Among 14 films that contain tungsten, we look for a density of states near the Fermi level of 0.59 states/eV per atom, allowing a tolerance of 0.02 states/eV per atom. The density of states near the Fermi level is computed with PBEsol in the unnamed plane-wave code, one candidate at a time. As a starting point, the table below gives the mean nearest-neighbour distance of each candidate, taken from earlier calculations.

```
candidate,crystal structure,film,mean nearest-neighbour distance (Å)
PdPtW(100),Imm2,6.9 Å,2.620
TiIr2WO8(001),Immm,9.8 Å,1.941
TaW6(001),C2/m,14.0 Å,2.671
NbWO4(100),Cmmm,3.5 Å,1.942
TaW3Mo(010),Fmm2,9.0 Å,2.692
Co2W2SeC(100),Pmn2_1,7.6 Å,2.089
WSi2(110),I4/mmm,6.8 Å,2.531
Nb4WMo5(110),P4/mmm,6.8 Å,2.700
TiAl2W3C2(11-20),P3m1,7.5 Å,2.209
CrW2MoN4(010),Cm,4.2 Å,2.012
NbW8(100),I4/mmm,9.5 Å,2.642
Nb2WCN2(010),Amm2,5.9 Å,2.098
TiWO4(100),I-4m2,3.9 Å,1.848
W3Si5Ge(010),Fmm2,13.7 Å,2.542
```

Earlier results for films that contain tungsten show a tendency for the density of states near the Fermi level to be higher when the mean nearest-neighbour distance is larger. This is used to guide the selection.

The first candidate is Co2W2SeC(100), with a density of states near the Fermi level of 0.85 states/eV per atom.

Because this is too high, the search moves to TiWO4(100), a crystal with a smaller mean nearest-neighbour distance of 1.848 Å. Its result is 0.48 states/eV per atom.

From the last two results, a linear estimate suggests a mean nearest-neighbour distance of about 1.920 Å. We therefore calculate TiIr2WO8(001), whose mean nearest-neighbour distance of 1.941 Å is the closest left, and obtain 0.32 states/eV per atom.

With TiIr2WO8(001), the value moves away from the target rather than toward it, showing that the mean nearest-neighbour distance is not the only factor. The search goes on. With the result below the target, we continue with CrW2MoN4(010), whose mean nearest-neighbour distance is larger at 2.012 Å. It gives 0.64 states/eV per atom.

A straight line through the last two results puts the target at a mean nearest-neighbour distance of about 2.001 Å. Of the crystals left, NbWO4(100) comes nearest, with 1.942 Å, and gives 0.60 states/eV per atom.

With this result, the crystal sought has been found, after five runs in total.